# Finding the share of In replaced by Al that gives InAs (zinc blende) a chosen volume per atom

Our target is a volume per atom of 24.92 Å³ for InAs (zinc blende), within 0.30 Å³. We vary the share of In replaced by Al and calculate each setting with PBE in VASP. We treat the settings as a discrete list: 0, 25, 50, 75 and 100 %. A run at any value outside this list is not possible.

A first calculation at 100 % gives 23.55 Å³. Our first choice is the setting at one end of the range, and the result is too low. Only one side is left to search. We continue with 50 %, which gives 26.34 Å³.

The last two runs, joined by a straight line, put the target at about 75 %. We take 75 % as the nearest setting and find 24.89 Å³. We are now within the tolerance, so no further run is needed. The search takes three runs in total.